Calculations with LDA in CP2K 2026.2, made for one candidate at a time, are to find which of 9 crystals of three elements has an effective hole mass of 0.948 mₑ, within 0.050 mₑ. All structures used here had first been relaxed with PBE. From earlier calculations, the minimum direct gaps of the candidates are as follows.

```
candidate  structure  minimum direct gap (eV)
Sc2Si2O7        C2/m                    4.363
Zn3Ga2O6         R3m                    0.760
Al3Ga5N8          Cm                    2.532
Mg3Zn5O8        Imm2                    1.451
Ga3InN4          R3m                    0.455
YSc2N3          Cmcm                    0.417
TiSi3O8         C2/m                    1.553
Si7Ge8Sn          Cm                    0.417
Si3SnO8         C2/m                    2.830
```

Among crystals of three elements, a larger minimum direct gap has mostly gone together with a larger effective hole mass in earlier results, and the choice of candidates follows this trend.

The calculation for the first candidate, YSc2N3, yields 0.341 mₑ.

Too low a result calls for a larger minimum direct gap. The choice falls on Mg3Zn5O8, whose minimum direct gap is 1.451 eV, and it gives 0.943 mₑ.

The value matches 0.948 mₑ within the tolerance, so this is the crystal sought.